**Finding a desired band gap among crystals of space group C2/c**

We search 17 crystals of space group C2/c for a band gap of 2.602 eV. The tolerance is 0.200 eV. Candidates are calculated one after the other with PBEsol in GPAW.

The mean atomic mass is known for every candidate. It is listed below.

| candidate | mean atomic mass (u) |
|---|---|
| CdSn2TeSe2 | 105.9 |
| LuScTi2O7 | 38.9 |
| Cs3Bi2 | 163.3 |
| CsGaTe2 | 114.5 |
| GeSn3 | 107.2 |
| MnCrCdO4 | 40.5 |
| Cu6Sn5 | 88.6 |
| Pb2TeO5 | 77.7 |
| SnSiO4 | 35.1 |
| NaAlSi2O6 | 20.2 |
| Rb3Bi2 | 134.9 |
| K3Bi2 | 107.1 |
| Y2InN3 | 55.8 |
| NaSbS2 | 52.2 |
| Co2NiSi6 | 38.3 |
| LuTaO4 | 70.0 |
| CaSi2O5 | 22.0 |

The choice follows a trend from earlier results for crystals of space group C2/c: where the mean atomic mass is higher, the band gap is mostly smaller.

The search begins with NaSbS2, which gives 0.375 eV. Since this is too low, a crystal with a lower mean atomic mass is taken next: NaAlSi2O6, with a mean atomic mass of 20.2 u, which gives 5.281 eV. The last two results suggest, by a linear estimate, a mean atomic mass of about 37.7 u. Co2NiSi6 is closest among those left, at 38.3 u. It yields 0.000 eV. A straight line through the last two results puts the target at a mean atomic mass of about 29.4 u. Of the remaining candidates, SnSiO4 comes nearest, at 35.1 u. It gives 2.607 eV. This crystal matches the target of 2.602 eV. No further candidates are needed.